# Screening crystals of space group P4/mmm by elastic constant C44

Using LAMMPS at the EAM level, we looked for a crystal among 13 crystals of space group P4/mmm whose elastic constant C44 is 57.22 GPa, within 2.00 GPa, one calculation at a time.

Earlier calculations give the mean nearest-neighbour distance of each candidate:

<table>
<tr><th>candidate</th><th>mean nearest-neighbour distance (Å)</th></tr>
<tr><td>Ta4WMo5</td><td>2.775</td></tr>
<tr><td>Co3PdPt2</td><td>2.614</td></tr>
<tr><td>Fe2PdPt</td><td>2.620</td></tr>
<tr><td>CuAgPt2</td><td>2.690</td></tr>
<tr><td>Co2NiCu3</td><td>2.516</td></tr>
<tr><td>Fe9CoPd2</td><td>2.491</td></tr>
<tr><td>Fe6Pd5Pt</td><td>2.639</td></tr>
<tr><td>CoNi6Pt</td><td>2.489</td></tr>
<tr><td>AuPd</td><td>2.815</td></tr>
<tr><td>Ta5CoMo4</td><td>2.746</td></tr>
<tr><td>Fe4CoPd5</td><td>2.647</td></tr>
<tr><td>FePd3</td><td>2.657</td></tr>
<tr><td>AlAuPd6</td><td>2.780</td></tr>
</table>

The choice is guided by earlier results for crystals of space group P4/mmm: in these, a larger mean nearest-neighbour distance usually comes with a lower elastic constant C44.

1. Starting with Ta5CoMo4, we obtain 91.73 GPa.
2. Above the target, hence a larger mean nearest-neighbour distance: AuPd, with 2.815 Å, gives 56.09 GPa.

This is the crystal sought, so the search ends here.